# Finding the volume per atom that gives AlAu (CsCl type) the pressure I want

The question is at which volume per atom the pressure of AlAu (CsCl type) reaches -2 GPa, within 1 GPa, and r2SCAN calculations in VASP 6.6.1 are used to find it. Runs are only possible at 15.415, 15.917, 16.308 and 18.095 Å³, so the answer has to come from one of those settings.

A first calculation at 15.917 Å³ comes out at 1 GPa. At this point the result is too high. We know that a smaller volume means a higher pressure, so the search moves to 18.095 Å³, and that run gives -12 GPa. Drawing a straight line through the two most recent points puts the target near 16.42 Å³, so the next run is at 16.308 Å³, the closest setting available, and it yields -2 GPa. That falls within the tolerance, so no further runs are needed.